## Search among crystals of space group P6_3/mmc for a target maximum zone-centre phonon frequency without LO shift

The task is to find which of 10 crystals of space group P6_3/mmc has a maximum zone-centre phonon frequency without LO shift of 375.83 cm⁻¹, within 20.00 cm⁻¹. The maximum zone-centre phonon frequency without LO shift is calculated for one candidate at a time with PET-MAD-S 1.6 in UPET. Values of mean nearest-neighbour distance for each candidate, from earlier calculations, are listed below.

| candidate | mean nearest-neighbour distance (Å) |
|---|---|
| NaCuSi | 2.585 |
| Ti2Al3C4 | 2.042 |
| Na3P | 2.873 |
| RbCl | 3.237 |
| Ti4AlN3 | 2.180 |
| HfV4C3 | 2.145 |
| Ta2CS | 2.304 |
| AgSiPb | 2.906 |
| AlW3C2 | 2.231 |
| GaHgO2 | 2.084 |

In earlier results for crystals of space group P6_3/mmc, mean nearest-neighbour distance and maximum zone-centre phonon frequency without LO shift mostly change in opposite directions. Candidates are chosen accordingly.

1. The search starts with RbCl, which gives 135.10 cm⁻¹.
2. Since the value is below the target, Na3P is chosen next for its smaller mean nearest-neighbour distance of 2.873 Å. It yields 241.36 cm⁻¹.
3. Fitting a straight line to the last two points, the target corresponds to a mean nearest-neighbour distance near 2.412 Å. Ta2CS, at 2.304 Å, is the nearest candidate left and yields 666.28 cm⁻¹.
4. From a straight line through the two most recent results, the target lies at a mean nearest-neighbour distance of about 2.693 Å. The next run is therefore NaCuSi (mean nearest-neighbour distance 2.585 Å), giving 362.32 cm⁻¹.

This crystal is the one sought, and the search ends.